The goal is the strain along [0001] under uniaxial stress that brings the maximum zone-centre phonon frequency without LO shift of HfB2 (P6/mmm) to 816.0 cm⁻¹, with a tolerance of 1.0 cm⁻¹. The runs use r2SCAN in GPAW 26.7.0. The search is limited to the settings -1.6, -0.8, 0, +0.8 and +1.6 %.

Starting at -0.8 %, the calculation gives 809.0 cm⁻¹. The value lies below the target. A single run gives no direction, so we try 0 % next and obtain 816.5 cm⁻¹. This lies within the tolerance of the target, so the search ends here.